The aim is to find the biaxial strain in the (001) plane at which LiI (rock salt) has a volume per atom of 24.866 Å³, to within 0.070 Å³. Each run uses PBEsol in VASP. No setting other than -3, -2, -1 and 0 % is available for a run.

Starting at 0 %, the calculation returns 25.704 Å³.

So far the result is too high. It is known that stretching a crystal usually gives it more volume. The search therefore moves to -2 %, which gives 24.989 Å³.

The last step went the right way but not far enough. The next run, at -3 %, gives 24.638 Å³.

The search ends without a match. Settings -3 % and -2 % are neighbours, and their results bracket the target of 24.866 Å³. Neither is within the tolerance. The nearest result is 24.989 Å³, from -2 %. Linear interpolation places the target at about -2.4 %.